The target is a band gap of 1.704 eV for CdH2O2 (P-3m1), with a tolerance of 0.005 eV. Runs with PBE+D3(BJ) in CP2K are made at different values of the biaxial strain in the (0001) plane until it is met. Runs can be carried out at -2.4, -1.6, -0.8 and 0 %, and at no other setting.

Starting at -2.4 %, the calculation returns 1.734 eV. The opening run, at an outermost setting, returned a value above the target. All remaining candidates lie on one side of it. The search continues with -0.8 %, which gives 1.670 eV. Drawing a straight line through the two latest points places the target near -1.65 %. The run is made at -1.6 %, the nearest available setting, and gives 1.704 eV. This result is within the tolerance. No further run is needed.